The question is at which biaxial strain in the (001) plane the in-plane stress of Fe6NiPt (P4/mmm) reaches 0.121 GPa, within 0.040 GPa. Calculations with PBEsol in VASP 6.6.1 answer it. Calculations are available only at -2, -1, +1 and +2 %, so the answer must be chosen from these settings.

A first calculation at -2 % yields -0.370 GPa. It is known that more stretching needs more tensile stress. The present value is too low, so the search moves to +1 % and obtains 0.095 GPa. This agrees with the target of 0.121 GPa within the tolerance, so the search ends after two runs.